Goal: find the biaxial strain in the (001) plane that brings the band gap of Al2Os (I4/mmm) to 0.756 eV, give or take 0.009 eV. Method: G0W0@PBE, code: VASP. We did not relax the structures again here. They come from an earlier relaxation with PBE. Calculations can be done at -1.6, -0.8, 0, +0.8 and +1.6 %, and at no other setting.

Our first setting is +1.6 %. It gives 0.692 eV. The first run sat at one end of the available range and came out too low, so only settings on one side remain. The next run uses 0 % and gives 0.805 eV. Fitting a straight line to the last two runs gives an estimate of about +0.69 %. We take +0.8 %, as close as we can get, and obtain 0.761 eV. The result lies within the tolerance, and we stop the search at this point.